Which pressure gives GeSnO4 (Cmmm) a minimum optical phonon frequency of 166 cm⁻¹, to within 1 cm⁻¹? Runs with rigid-ion Morse in LAMMPS settle the question. For this task, you pick your runs from 0, 2.5, 5 and 7.5 GPa and from nothing else.

A first calculation at 5 GPa gives 177 cm⁻¹. The value is above the target. A single run gives no direction, so you try 2.5 GPa next and get 172 cm⁻¹. A straight line through the last two runs reaches the target at about −0.5 GPa. The nearest available setting is 0 GPa, which gives 166 cm⁻¹. The value is within the tolerance, and the search ends after three runs.